**Matching a target Debye temperature within crystals that contain tantalum**

The question is which of 10 crystals that contain tantalum has a Debye temperature of 352.05 K, within 10.00 K. The Debye temperature is calculated with PET-OMAD-S in UPET, one candidate at a time. The following table lists the candidates with the mean atomic mass of each, taken as known.

```
candidate,mean atomic mass (u)
Ti3Ta2NbC6 (P2/m),55.87
TaCu3Te4 (P-43m),110.25
TaNbTe8 (P422),129.47
Ta2Pd5Ir5 (P2/c),154.59
TaNbWMoAs8 (Cm),96.09
Zr2TaGe2 (P4/mbm),101.73
Ta2PtW (P4/mmm),185.20
Ta2Rh (I4/mcm),154.94
TiTaRe2 (Pmmm),150.31
HfTa2Nb2C5 (Imm2),78.63
```

Earlier results for crystals that contain tantalum show that those with a higher mean atomic mass mostly have a lower Debye temperature, and this guides the choice of candidates.

First to be calculated is TaCu3Te4, which comes out at 181.30 K. To bring the result up, a crystal with a lower mean atomic mass is needed, and Ti3Ta2NbC6, with a mean atomic mass of 55.87 u, gives 644.06 K. A linear estimate through the previous two points places the target at a mean atomic mass near 90.18 u. Of the untried candidates, TaNbWMoAs8 with 96.09 u lies closest and comes out at 376.42 K. By a linear estimate from the last two results, the target corresponds to a mean atomic mass near 99.75 u. The closest remaining candidate is Zr2TaGe2 (101.73 u), which yields 358.14 K. The value is close enough to the target of 352.05 K, so the search ends with this crystal.